We want to find, among 12 crystals of space group R-3m, one with a mean nearest-neighbour distance of 2.58 Å, give or take 0.03 Å. Candidates are calculated one after another with PBEsol in GPAW.

The following table lists the candidates together with their mean atomic mass, known beforehand.

```
candidate,mean atomic mass (u)
Hf2PC,100.0
Co3PtSiS2,66.3
Zr2HC,48.9
Ni3Pb2S2,93.5
SrCaF4,33.9
CuRh,83.2
MgMnO2,27.8
NaAg4Bi2,124.6
HfTa,179.7
CaSi2,32.1
RbBiSe2,113.1
Li4GaIn2Sb,56.1
```

The choice is guided by earlier results for crystals of space group R-3m, in which candidates with a higher mean atomic mass mostly have a larger mean nearest-neighbour distance.

Starting with SrCaF4, the result is 2.38 Å. This is below the target, so we move to a crystal with a higher mean atomic mass, namely Co3PtSiS2 (66.3 u), which gives 2.26 Å. Against the rule of thumb, Co3PtSiS2 ends up further from the target. The mean atomic mass is therefore only part of the picture, and the search continues. Since the value is too low, a crystal with a higher mean atomic mass comes next. That is RbBiSe2, at 113.1 u, and it yields 3.07 Å. The last two results, taken on a straight line, reach the target at a mean atomic mass of approximately 84.8 u. The candidate closest to this value is CuRh (83.2 u), for which the result is 2.60 Å. This is the crystal we were looking for, so the search ends here.